The question here is which of 13 crystals that contain tin has a formation energy of -0.430 eV/atom, within 0.030 eV/atom. We calculate the formation energy for one candidate at a time, using PBE+D3(BJ) in VASP.

The table below gives the mean nearest-neighbour distance for each candidate, taken from earlier calculations.

| candidate | structure | mean nearest-neighbour distance (Å) |
|---|---|---|
| Pt3Sn2Se8S2 | P-3m1 | 2.57 |
| TiSn3Se8 | P2/m | 2.65 |
| SiSn3S8 | P-3m1 | 2.52 |
| TiSnSe4 | P3m1 | 2.64 |
| MgCdSnO3 | P4mm | 2.13 |
| NbSnSe4 | P-3m1 | 2.66 |
| PtSn2Te6 | P-3m1 | 2.91 |
| Ti2TaSnSe8 | P2/m | 2.58 |
| CdGe2SnTe2 | R3m | 2.69 |
| TaSn2Te6 | P-3m1 | 2.91 |
| PtSn2 | I4/mmm | 2.88 |
| Sn2TeSe2S | P-3m1 | 2.78 |
| PtSn2Se4S2 | Cm | 2.55 |

Earlier results for crystals that contain tin show that those with a larger mean nearest-neighbour distance mostly also have a higher formation energy. We used this to guide the choice of candidates.

Our first candidate, TaSn2Te6, gives a formation energy of -0.129 eV/atom. Since the value is too high, the next choice is CdGe2SnTe2, with a smaller mean nearest-neighbour distance of 2.69 Å. Its result is -0.002 eV/atom. Against expectation, CdGe2SnTe2 took us further from the target. The mean nearest-neighbour distance is clearly not the only factor, so we keep searching. Since the value is too high, the next choice is PtSn2Se4S2, with a smaller mean nearest-neighbour distance of 2.55 Å. Its result is -0.417 eV/atom. This crystal is the one the search was after. Finding it took three runs in total.